Goal: find the biaxial strain in the (001) plane at which Na4BrCl3 (Pm-3m) has a minimum direct gap of 4.482 eV (±0.010 eV). All runs used PBEsol in VASP. Runs are only available at 0, +1.5, +3 and +4.5 %.

First run at +1.5 %, result 4.649 eV. That is too high, and one run doesn't tell which way to go, so I tried +4.5 %: 4.486 eV. This is within the tolerance, and the search is done.